**Finding the pressure that sets the lattice parameter a of ZnCu2GeSe4 (I-42m)**

For ZnCu2GeSe4 (I-42m), the pressure is changed until the lattice parameter a is 5.5089 Å, within 0.0080 Å. All runs are done with PET-MAD-S 1.6 in UPET 0.3.1. Only the values 0, 2, 4 and 6 GPa can be sampled in the calculations.

At 0 GPa, the first run gives 5.5702 Å.

The value is too high at this point. We moved to 2 GPa, since pressure usually shortens the lattice parameters. The new value is 5.5127 Å.

The value is within the tolerance. No further runs are needed. The search took two runs.